Finding a crystal with a target effective hole mass among crystals of three elements

We want to find which of 12 crystals of three elements has an effective hole mass of 0.63 mₑ, within 0.02 mₑ. We calculate the effective hole mass for one candidate at a time with PBEsol in VASP.

The following table shows the minimum direct gap of the candidates, which earlier calculations provide.

| candidate | structure | minimum direct gap (eV) |
|---|---|---|
| Mg4Ta2S9 | P-3c1 | 0.99 |
| CeSO | half-Heusler | 1.25 |
| Zn3Sn2O5 | Imm2 | 1.97 |
| La2TeO6 | R-3 | 4.08 |
| LuYO3 | R-3c | 2.99 |
| Mg4ZnO5 | I4/mmm | 3.61 |
| In2Pb2O5 | Ima2 | 1.14 |
| La2Se2O | P2_1/c | 2.08 |
| Hf2N2O | C2/c | 2.03 |
| PtSnS4 | Imma | 0.97 |
| RbAuSe | Cmcm | 1.95 |
| Mg3ZnO4 | C2/m | 3.63 |

Among crystals of three elements, a larger minimum direct gap mostly goes with a larger effective hole mass, according to earlier results. This guides which candidate I pick next.

Our first calculation treats In2Pb2O5 and gives an effective hole mass of 1.17 mₑ. With the result above the target, we turn to a smaller minimum direct gap. The candidate PtSnS4 has a minimum direct gap of 0.97 eV and gives 0.63 mₑ. The result falls within the tolerance, so this is the crystal the search is after.